Which share of Ag replaced by Au brings the density of InAg6Sn (P4/mmm) to 11.27 g/cm³? We accept results within 0.30 g/cm³. Each run is done with VASP 6.6.1 at the PBEsol level. Runs are only possible at 0, 16.7, 41.7, 91.7 and 100 %.

Run 1 is at 100 % and gives 16.14 g/cm³.
The opening run used one end of the settings. Its value is above what we want. Only the settings on one side can help now. With 41.7 %, the result is 12.70 g/cm³.
A straight line through the last two points hits the target near 17.5 %. Running at 16.7 %, the closest setting, gives 11.19 g/cm³.
The result falls within the tolerance. The search is done, with three runs in total.